# Search among crystals that contain gallium for a given c-axis lattice thermal conductivity at 300 K

Target: a c-axis lattice thermal conductivity at 300 K of 55 W/(m K), within 2 W/(m K), among 9 crystals that contain gallium. Each candidate is calculated in turn with PET-MAD-S 1.6 in UPET. The Debye temperature of each candidate is known from earlier calculations:

| candidate | structure | elastic Debye temperature (K) |
|---|---|---|
| GaCuSe2 | I-42d | 267 |
| AlGa2As3 | I-4m2 | 339 |
| Al4GaN5 | R-3m | 1005 |
| ScAl2GaN4 | P-42m | 691 |
| Al2GaIn2N5 | R3m | 553 |
| Ga2InAsP2 | I-4m2 | 334 |
| Al3GaInN5 | R3m | 673 |
| Ga2InBi2As | I-4m2 | 197 |
| Al2GaP3 | I-4m2 | 489 |

In crystals that contain gallium, earlier results link a higher Debye temperature mostly to a higher c-axis lattice thermal conductivity at 300 K. This trend guides which candidate comes next.

1. ScAl2GaN4 comes first and gives 78 W/(m K).
2. Since the value exceeds the target, Al2GaIn2N5 follows, with a lower Debye temperature (553 K) and a result of 27 W/(m K).
3. The last two results, joined by a straight line, point to a Debye temperature of about 629 K. The nearest candidate left is Al3GaInN5 (673 K), which gives 29 W/(m K).

The search closes without a hit. Its rule and the data so far call for a Debye temperature in the range 673 K to 691 K to reach 55 W/(m K). No untried candidate lies in that range. The best result, from three runs, was 78 W/(m K) for ScAl2GaN4.